## Finding the pressure that gives GaCdCuO3 (P3m1) a chosen density

Here the density of GaCdCuO3 (P3m1) should come out at 7.914 g/cm³, within 0.030 g/cm³. The unknown is the pressure. We search for it with PET-MAD-S 1.6 runs in UPET. The available settings are 0, 4, 8 and 12 GPa. No others can be run.

Run one, at 0 GPa, returns 7.376 g/cm³.

The result so far is too low. Physics gives a guide here: pressure raises the density. Following it, we choose 4 GPa and obtain 7.572 g/cm³.

A linear estimate from the last two points puts the target near 11.0 GPa. We run at 12 GPa, the closest setting on offer, and get 7.910 g/cm³.

The result falls within the tolerance. No further runs are needed.